Search over pressure for a target width of the top valence band of PbTiO3 (cubic perovskite)

Target: a width of the top valence band of 1.23 eV (tolerance 0.01 eV) for PbTiO3 (cubic perovskite), to be reached by adjusting the pressure. Method PBE, code unnamed. Runs are possible at -2, -1, 0, 1.8, 4.2, 9, 18, 30, 45 and 60 GPa only.

At 0 GPa, the result is 1.20 eV. This is below the target. One run does not show which way to go, so a second run is made at 18 GPa. It gives 1.48 eV. From the last two runs, a linear estimate gives roughly 1.9 GPa. The closest setting that can be used is 1.8 GPa. It yields 1.23 eV. This matches the target within tolerance. Three runs in total.